The question here is at which share of Al replaced by B the heat capacity at 300 K of AlAs (zinc blende) reaches 22.0 J/(K·mol of atoms), within 0.2 J/(K·mol of atoms). We answer it with PBEsol calculations in VASP 6.6.1. Runs can only be done at the following settings: 0, 25, 50, 75 and 100 %.

At 100 %, the first calculation gives 17.2 J/(K·mol of atoms). The first run already used the setting at one end of the range, and the result came out too low. That leaves only the settings on one side, so the next run uses 75 %, which gives 19.2 J/(K·mol of atoms). From a straight line through the last two points, the target should be at roughly 40 %. At 50 %, the nearest setting, we get 20.5 J/(K·mol of atoms). Drawing a straight line through the last two results puts the target near 21 %. We run the closest setting, 25 %, and get 21.4 J/(K·mol of atoms). A linear estimate from the last two runs gives about 8 %. The nearest setting we can use is 0 %, and it gives 22.1 J/(K·mol of atoms). That lands within the tolerance, so we are done after five runs.